**Searching crystals that contain gallium for a wanted effective electron mass**

Using SIESTA 5.4.2 with LDA, I went through 13 crystals that contain gallium one at a time to find one with an effective electron mass of 0.313 mₑ, within 0.020 mₑ. Here is the band gap for each candidate, taken from earlier calculations.

\begin{tabular}{lrr}
\hline
candidate & structure & band gap (eV) \\
\hline
AlGa2N3 & P3m1 & 2.64 \\
AlGa2Sb2As & P3m1 & 0.30 \\
Al2GaIn2As5 & C2 & 0.76 \\
GaAlSb2 & Cm & 0.48 \\
Ga2CuAgO4 & P-6m2 & 0.63 \\
Ga2Au2TeS3 & C2 & 0.89 \\
GaCuSeS & Cc & 0.70 \\
AlGa6InAs8 & Pm & 0.39 \\
AlGaS3 & Cm & 1.15 \\
AlGa2In2As5 & P1 & 0.42 \\
GaBSbP & P3m1 & 0.64 \\
GaAgSeS & Cc & 0.68 \\
Mg2AlGa3O8 & R-3m & 3.59 \\
\hline
\end{tabular}

Guide for the choice: in earlier results for crystals that contain gallium, those with a larger band gap mostly also have a larger effective electron mass.

1. The first run is for GaCuSeS: 0.096 mₑ.
2. That's too low, so next is a crystal with a larger band gap: AlGa2N3, at 2.64 eV. It gives 0.217 mₑ.
3. Too low. Going to a larger band gap, I picked Mg2AlGa3O8 (3.59 eV), which gives 0.311 mₑ.

That matches the target of 0.313 mₑ, and the search is done after three runs.